Out of 10 films that contain platinum, we want the one with a density of states near the Fermi level of 0.416 states/eV per atom, within 0.070 states/eV per atom. Candidates are calculated in turn with r2SCAN, using the unnamed code.

The table shows the mean nearest-neighbour distance of every candidate, taken from earlier calculations.

| candidate | crystal structure | film | mean nearest-neighbour distance (Å) |
|---|---|---|---|
| PtAs(10-10) | NiAs type | 6.7 Å | 2.551 |
| PtSi(110) | Pnma | 9.1 Å | 2.368 |
| Pt3Rh(111) | Cu3Au type | 6.7 Å | 2.730 |
| BaPtSi3(100) | I4mm | 4.4 Å | 2.615 |
| Ni2PtRu3(100) | Pmma | 5.6 Å | 2.516 |
| ThPt2B2C(100) | I4/mmm | 3.8 Å | 1.876 |
| Pt4B(0001) | R-3m | 21.0 Å | 2.278 |
| Al6NiCuPt2(11-20) | P3m1 | 6.2 Å | 2.465 |
| Pt3O4(111) | Pm-3n | 6.4 Å | 1.936 |
| Pd2Pt7(0001) | P-31m | 6.8 Å | 2.764 |

For films that contain platinum, earlier results point to a pattern: when the mean nearest-neighbour distance is larger, the density of states near the Fermi level is mostly higher as well. We choose candidates with that in mind.

We start with Pt4B(0001): 0.660 states/eV per atom. Since that is too high, we choose Pt3O4(111), with a smaller mean nearest-neighbour distance of 1.936 Å, and obtain 0.786 states/eV per atom. The result for Pt3O4(111) moved away from the target, against the rule of thumb, so mean nearest-neighbour distance is not all that counts. We continue. Since that is too high, we choose ThPt2B2C(100), with a smaller mean nearest-neighbour distance of 1.876 Å, and obtain 0.438 states/eV per atom. So this crystal is the one we were looking for.